### Matching a wanted substitution energy among lead-doped crystals

Using PBEsol in Quantum ESPRESSO, we calculate the substitution energy of 10 lead-doped crystals one by one until one reaches 2.34 eV within 0.20 eV.

Earlier calculations have already provided the distance to the site's neighbours of every candidate:

<table>
<tr><th>candidate</th><th>crystal structure</th><th>defect</th><th>mean distance to neighbours (Å)</th></tr>
<tr><td>YAlIn2N4</td><td>Pm</td><td>Pb-doped, cell of 32 atoms</td><td>2.310</td></tr>
<tr><td>LiHg</td><td>CsCl type</td><td>Pb-doped, cell of 32 atoms</td><td>2.894</td></tr>
<tr><td>SrAl2InAs</td><td>P3m1</td><td>Pb-doped, cell of 30 atoms</td><td>2.861</td></tr>
<tr><td>Al2InAs3</td><td>P3m1</td><td>Pb-doped, −1% biaxial strain in the (0001) plane, cell of 24 atoms</td><td>2.735</td></tr>
<tr><td>Sc3In2N5</td><td>C2/m</td><td>Pb-doped, cell of 30 atoms</td><td>2.386</td></tr>
<tr><td>BaRh2As2</td><td>I4/mmm</td><td>Pb-doped, cell of 25 atoms</td><td>2.684</td></tr>
<tr><td>TlPF6</td><td>R-3m</td><td>Pb-doped, −1% biaxial strain in the (0001) plane, cell of 32 atoms</td><td>3.127</td></tr>
<tr><td>AlGeP</td><td>P3m1</td><td>Pb-doped, cell of 24 atoms</td><td>2.605</td></tr>
<tr><td>TlPt5Si</td><td>P4/mmm</td><td>Pb-doped, +2.25% biaxial strain in the (001) plane, cell of 28 atoms</td><td>2.897</td></tr>
<tr><td>MgVCrO4</td><td>Imma</td><td>Pb-doped, cell of 28 atoms</td><td>2.330</td></tr>
</table>

For lead-doped crystals, earlier results link a larger distance to the site's neighbours mostly to a lower substitution energy. The next candidate is chosen accordingly. The first candidate is Pb-doped LiHg, with a substitution energy of 0.29 eV. The value falls short, so we choose a smaller distance to the site's neighbours. Pb-doped AlGeP, with 2.605 Å, gives 1.24 eV. The result is below the target, so the next candidate has a smaller distance to the site's neighbours. Pb-doped Sc3In2N5, at 2.386 Å, gives 2.46 eV. With the target, 2.34 eV, met, this is the crystal sought. The search ends after three runs.